At which biaxial strain in the (100) plane does the density of Si2GeN4 (Pm) reach 3.939 g/cm³, within 0.009 g/cm³? Calculations with PBE in VASP answer this. Runs could be performed at -1.2, 0, +1.2 and +2.4 % and at no other settings.

The first run, at 0 %, gives 3.886 g/cm³. The value so far was too low. Since stretching a crystal usually lowers its density, the next run moved to -1.2 %, which gave 3.945 g/cm³. The result falls within the tolerance, which concluded the search.